This search looks for the pressure giving InBr (Cmcm) a density of 5.698 g/cm³, with a tolerance of 0.050 g/cm³. Each run is a PET-MAD-S 1.6 calculation in UPET 0.3.1. For reference, the available settings are 0, 1.5, 3 and 4.5 GPa, and no others.

We begin at 0 GPa, which gives 4.982 g/cm³.

1.5 GPa was chosen next because pressure raises the density and the last value was too low. It comes out at 5.373 g/cm³.

By a linear estimate the target sits at about 2.7 GPa, so the next run is at the nearest available setting, 3 GPa. Result: 5.671 g/cm³.

That is near enough to 5.698 g/cm³. Search finished after three runs.